At which biaxial strain in the (001) plane does the mean nearest-neighbour distance of CaF2 (fluorite) come to 2.343 Å, within 0.002 Å? Calculations with PET-MAD-S 1.6 in UPET 0.3.1 are used to answer this. Calculations are available only at the following settings: -3, -2, -1 and 0 %.

Starting at -3 %, the calculation returns 2.329 Å.

It is known that stretching a crystal usually moves its atoms apart. As the value was too low, the search moved to -2 %, and the result was 2.339 Å.

The result approached the target without reaching it. The next run, at -1 %, continues in that direction and gives 2.350 Å.

The target of 2.343 Å falls between the results for -2 % and -1 %, which are neighbouring settings. Both results miss it by more than the tolerance. The nearest is -2 %, which gives 2.339 Å. On a straight line between the two, the target corresponds to roughly -1.6 %.